For AgBr (zinc blende), the biaxial strain in the (001) plane is varied until the volume per atom comes within 0.004 Å³ of 31.552 Å³. All runs use SevenNet-0 in SevenNet. The choice of setting is limited to 0, +0.5, +1 and +1.5 %.

Starting at 0 % gives a value of 31.487 Å³. So far the result is too low. Since stretching a crystal usually gives it more volume, the search moves to +0.5 %. The value there is 31.521 Å³. A linear estimate from the last two runs puts the target near +0.96 %. The run is made at +1 %, the closest available setting. The result is 31.551 Å³. The result meets the target within the tolerance. No further runs are needed.

Runs, in the order performed:

| strain (%) | volume per atom (Å³) |
|---|---|
| 0 | 31.487 |
| 0.5 | 31.521 |
| 1 | 31.551 |